**Finding the thickness of a film with (100) faces that gives SiC (Pmma) a chosen surface energy**

At which thickness of a film with (100) faces does SiC (Pmma) have a surface energy of 1.570 J/m², within 0.002 J/m²? Calculations with MACE-MPA-0 in MACE provide the answer. The calculations can only be run at the following settings: 4.5, 6, 7.5 and 9 Å.

The search begins at 4.5 Å, where the value is 1.636 J/m². Since the first run, made at the end of the range, gave a value that was too high, every setting that could lower it lies on the same side. We take 6 Å next and find 1.576 J/m². That step was not large enough, although the direction was correct. At 9 Å, further along, the result is 1.533 J/m². With the target between the values at 6 Å and 9 Å, the next setting is 7.5 Å, between the two, and the result is 1.571 J/m². This is within the tolerance of the target, so the search ends here.